For Si2N2O (Cmc2_1), the goal is a maximum zone-centre phonon frequency without LO shift of 1034 cm⁻¹ within 1 cm⁻¹, and PBE calculations in VASP 6.6.1 are used to find the strain along [010] under uniaxial stress that achieves it. Only the settings -2.4, -1.2, 0, +1.2 and +2.4 % were available for the calculations, and any answer must be drawn from them.

At 0 %, the initial run gives 1041 cm⁻¹.
The value is too high. Because one run cannot indicate the direction, a second one at +2.4 % is needed, and it gives 1046 cm⁻¹.
Drawing a straight line through the last two results places the target near -3.4 %. The run at -2.4 %, the nearest possible setting, gives 1035 cm⁻¹.
The value is therefore acceptable, and the search concludes after three runs in total.

All of these runs are collected in the following table in the order in which they were carried out.

\begin{tabular}{lr}
\hline
strain (\%) & max. phonon at Γ, no LO shift (cm⁻¹) \\
\hline
0 & 1041 \\
2.4 & 1046 \\
-2.4 & 1035 \\
\hline
\end{tabular}